### Matching a required formation energy among crystals of three elements

Among 10 crystals of three elements, one with a formation energy of -1.07 eV/atom, within 0.10 eV/atom, is sought. Calculations use PBEsol in GPAW, one candidate per run. Each candidate's mean atomic mass is known in advance:

```
candidate,mean atomic mass (u)
HfTi3Se8 (P1),79.5
Li2Pd7Pt7 (C2),132.8
WMoN2 (P4/mmm),77.0
Rb2NiO2 (I4/mmm),52.3
Fe2CoNi (P4/mmm),57.3
Li6ZnCl8 (Fm-3m),26.0
Zr3GeO8 (P-4m2),39.5
K2SnF6 (Fm-3m),34.5
InAgBi2 (P-6m2),160.2
NbCd2C2 (Imm2),68.3
```

Among crystals of three elements, a higher mean atomic mass has mostly gone with a higher formation energy in earlier results. The search uses this to choose candidates.

InAgBi2 is calculated first and gives 0.07 eV/atom. To bring the value down, Li2Pd7Pt7 (mean atomic mass 132.8 u, so lower) is tried: -0.21 eV/atom. A straight-line estimate gives a mean atomic mass of about 48.6 u. Of the remaining candidates, Rb2NiO2 at 52.3 u is nearest. Result: -1.10 eV/atom. The result lies within the tolerance, so the search stops at this crystal.